The aim is to find the pressure at which CdTe (zinc blende) has a lattice parameter a of 6.425 Å to within 0.010 Å. Each run is an r2SCAN calculation in VASP. Only 0, 1.5, 3 and 4.5 GPa can be used as settings for the runs.

A first calculation at 0 GPa returns 6.558 Å. Because pressure usually shortens the lattice parameters, a value that is too high points to 3 GPa as the next setting. That run gives 6.421 Å.

That matches the target of 6.425 Å within the tolerance, and the search stops here. Interpolation between the runs puts the exact value of 6.425 Å at about 2.91 GPa.